To find the biaxial strain in the (001) plane at which MgSiO3 (Cmcm) had a mean nearest-neighbour distance of 1.8441 Å, within 0.0010 Å, a series of PET-OMAD-S calculations was run in UPET. Runs could be performed only at -3, -2, -1 and 0 %.

At 0 %, the first run gave 1.8496 Å.
The value so far was too high. Since stretching a crystal usually moves its atoms apart, the next run used -1 %, which gave 1.8438 Å.
The result lay within the tolerance of the target, so the search for 1.8441 Å was complete after two runs.
Interpolation between the runs put the setting for exactly 1.8441 Å at about -0.95 %.